**Locating a specified density among crystals that contain niobium**

One candidate at a time, LDA calculations in SIESTA 5.4.2 give the density of 14 crystals that contain niobium, until one reaches 6.19 g/cm³ within 0.20 g/cm³.

Each candidate's mean atomic mass is available in advance and appears in the table below.

```
candidate                  mean atomic mass (u)
TaNb3P4 (C2)                               72.9
ZrHfNbMoO8 (P2)                            48.9
NbMoTe2Se2 (P3m1)                         100.3
TiNbB2 (P4/mmm)                            40.6
TaNb3Bi2As2 (Pmm2)                        128.4
CsNbO3 (cubic perovskite)                  54.8
Sr2ZrNbO6 (I4/m)                           45.5
KNbO3 (cubic perovskite)                   36.0
ZrHf2NbO8 (Amm2)                           55.8
NbVS4 (Cmmm)                               45.3
Nb4AsP3 (C2)                               67.4
NbBi2SbBr2 (P-6m2)                        132.1
NbW3Se8 (Pmm2)                            106.3
TaNbN2 (P3m1)                              75.5
```

Among crystals that contain niobium, a higher mean atomic mass mostly goes with a higher density, according to earlier results. This guides the choice of candidates.

1. Calculation of TiNbB2 comes first and gives 5.89 g/cm³.
2. Since the value is below the target, a crystal with a higher mean atomic mass is chosen next. This is Sr2ZrNbO6, at 45.5 u, and it gives 5.79 g/cm³.
3. The result for Sr2ZrNbO6 moved away from the target, against the rule of thumb, so mean atomic mass is not all that counts. The search continues. With the value too low, CsNbO3 follows, with a higher mean atomic mass of 54.8 u. It yields 6.74 g/cm³.
4. From the last two results, a linear estimate puts the target at about 49.4 u in mean atomic mass. Among those left, ZrHfNbMoO8 is nearest at 48.9 u, and its result is 6.15 g/cm³.

The value meets the target 6.19 g/cm³ within the tolerance, so this crystal is the result of the search.